This page records a search among 16 crystals that contain arsenic for a band gap of 2.07 eV (tolerance 0.06 eV). Each candidate was calculated individually with PBE+D3(BJ) as implemented in CP2K. All calculations start from structures relaxed with r2SCAN.

The mean atomic mass is available for all candidates and is tabulated here.

| candidate | structure | mean atomic mass (u) |
|---|---|---|
| Ga3In4AsP6 | Cm | 66.37 |
| Al3SbAs2 | I-4m2 | 58.76 |
| AlInAsP | P3m1 | 61.92 |
| GaIn2AsP2 | Cm | 72.71 |
| GaAs | zinc blende | 72.32 |
| AlGa2AsP2 | P3m1 | 50.55 |
| AlGa4As5 | R3m | 68.05 |
| AlGa4As5 | Imm2 | 68.05 |
| Cd3As2 | P4_2/nmc | 97.41 |
| AlIn5SbAs5 | Pm | 91.45 |
| Ga2SbAs | P3m1 | 84.03 |
| AlIn5As5P | Pm | 83.89 |
| Al3Ga2InAs2P4 | Cm | 50.75 |
| Zn2CuAs2O8 | P-1 | 36.32 |
| AlGa2In3As2P4 | Cm | 65.39 |
| AlGaInAsP2 | Cm | 58.07 |

In earlier results for crystals that contain arsenic, crystals with a higher mean atomic mass have mostly shown a smaller band gap. This observation is used to choose among the candidates.

The search begins with AlGa2AsP2, which gives 1.34 eV. The value lies below the target. Zn2CuAs2O8, whose mean atomic mass is lower at 36.32 u, is therefore calculated next and gives 2.08 eV. Since the value is within the tolerance, this crystal is identified as the one sought, and no further candidates need to be examined.